### Finding the share of Cd replaced by Hg that gives CdS (rock salt) the wanted lattice parameter a

We seek the share of Cd replaced by Hg at which CdS (rock salt) attains a lattice parameter a of 5.458 Å to within 0.003 Å, determining it through PBEsol calculations in Quantum ESPRESSO 7.5. It should be kept in mind that the available settings are limited to 0, 25, 50, 75 and 100 %.

The opening run is made at 50 % and returns 5.434 Å. The first value undershoots, and to learn which way to proceed a run at 100 % is added, which gives 5.456 Å. This lies within the tolerance, and the search ended there.